This search asks which biaxial strain in the (010) plane gives Si3GeSn2N8 (Pm) a band gap of 1.93 eV, to within 0.01 eV. Each step is a PBE calculation in GPAW. Each candidate setting must come from this list: -3, -2, -1 and 0 %.

The first run, at 0 %, gives 1.81 eV.

No setting lies past the first one, and that first run gives a value that is too low. The search therefore turns to the remaining side and tries −2 %, which produces 2.02 eV.

A linear estimate from the last two results points to about −1.1 %. We run the closest setting, −1 %, and get 1.93 eV.

That is within the tolerance, so the search stops here.